The question addressed by these PBE calculations in CP2K 2026.2 is at which biaxial strain in the (001) plane the band gap of BaSrTi2O6 (Fm-3m) equals 1.62 eV, within a tolerance of 0.01 eV. Only the settings 0, +1.5, +3 and +4.5 % were available for the runs.

The first run, at 0 %, gives 1.70 eV. The opening run sat at one end of the available settings, and the value it produced was too high. The remaining candidates all lie on one side, so +1.5 % comes next. Its result is 1.62 eV. The result lies within the tolerance, and the search is complete after two runs.